Pressure as a control on the lattice parameter a of YScGaN3 (Imm2)

We ask at which pressure the lattice parameter a of YScGaN3 (Imm2) reaches 3.173 Å, within 0.003 Å, and answer this with calculations using PBEsol in VASP 6.6.1. Only the settings 0, 5, 10 and 15 GPa enter the calculations, so the answer must come from among them.

The first run, at 0 GPa, gives 3.196 Å.

The value so far is too high. Since pressure usually shortens the lattice parameters, the search moves to 5 GPa, which gives 3.172 Å.

The value now falls within the tolerance, which ends the search after two runs.

The runs, interpolated, give exactly 3.173 Å at about 4.79 GPa.